The aim is to find the biaxial strain in the (001) plane at which the mean nearest-neighbour distance of In2Pt8Te (P4/mmm) equals 2.7483 Å to within 0.0050 Å. I use MACE-MPA-0 calculations carried out with MACE 0.3.16. Only the settings -4.5, -3, -1.5 and 0 % could be computed, so the answer has to be chosen from among them.

I begin at −4.5 %, where I find 2.7343 Å.

At this point my result was too low. It is known that stretching a crystal usually moves its atoms apart, so the next setting I chose was −3 %, and it yielded 2.7570 Å.

No setting met the target. The target of 2.7483 Å lies between the results for −4.5 % and −3 %, which are neighbouring settings, but neither result is within the tolerance. The closest is −3 %, with 2.7570 Å. A linear interpolation between the two suggests the target would be reached at about −3.6 %.